**How the band gap of MgSiO3 (Cmcm) depends on pressure**

For MgSiO3 (Cmcm), I searched for the pressure that gives a band gap of 5.212 eV, within 0.010 eV. The runs used PBEsol in FLEUR. The geometries come from an earlier relaxation with HSE06. That is not the method behind the values here. The settings available to me are 0, 1.5, 3 and 4.5 GPa, and nothing in between.

The first run, at 0 GPa, gives 5.122 eV. My first run sat at the very end of the available settings. Its value came out too low. So the search can only move in one direction. I ran 1.5 GPa next. The result is 5.207 eV. This hits the target: 1.5 GPa gives 5.207 eV.